For ZnHgSe2 (P3m1), the biaxial strain in the (0001) plane is sought at which the density equals 6.89 g/cm³, within 0.01 g/cm³. Calculations with Stillinger-Weber, carried out in LAMMPS 22 Jul 2025, provide the answer. It should be understood that results can be obtained solely at -0.5, 0, +0.5 and +1 %.

At 0 %, the starting point, the result is 6.96 g/cm³. At this stage the result is too high. It is known that stretching a crystal usually lowers its density, and the search therefore moves to +0.5 %, where the value is 6.92 g/cm³.

On a linear estimate from the preceding two runs, the target should be met near +0.88 %. The next run is at +1 %, the nearest setting available, and gives 6.89 g/cm³. This result agrees with the target of 6.89 g/cm³ within the tolerance, and the search ends after three runs.

The table below records each run in the sequence in which it was performed.

| strain (%) | density (g/cm³) |
|---|---|
| 0 | 6.96 |
| 0.5 | 6.92 |
| 1 | 6.89 |